Among 11 crystals that contain scandium, one with an effective electron mass of 0.650 mₑ, within 0.040 mₑ, is sought. The effective electron mass is calculated for one candidate at a time at the LDA level with VASP 6.6.1. Below, the candidates are given with the band gap known from earlier calculations.

```
candidate      structure  band gap (eV)
Sc2CdS4              I-4            2.2
ScInN2              Pmmn            1.7
Sc4ZrHfSi2O14         Cm            4.6
LaMgScO4            I4mm            2.7
ScGa2InO6             R3            3.0
Sc2Ga2InN5          R-3m            0.9
YSc2InN4          I4/mmm            0.5
Sc2AlInN4           P2/m            1.3
YScAl2O6           P-3m1            4.0
Sc4InN5             Immm            0.5
LuScO3              P3m1            3.7
```

Candidates are selected on the basis that, for crystals that contain scandium, earlier results mostly link a larger band gap with a larger effective electron mass. A value of 0.286 mₑ is obtained for YSc2InN4, the first candidate. The value falls short of the target, so a candidate with a larger band gap is chosen. For Sc2AlInN4 (1.3 eV), 0.486 mₑ is obtained. The target is estimated at a band gap of about 2.0 eV by a straight line through the last two points, and Sc2CdS4, with 2.2 eV, is the closest remaining choice. It gives 1.290 mₑ. From a straight line through the two most recent results, a band gap of about 1.5 eV is expected to meet the target. ScInN2 (1.7 eV) comes closest among those left and gives 0.661 mₑ. The target of 0.650 mₑ is thus met by this crystal, and no further candidates were examined.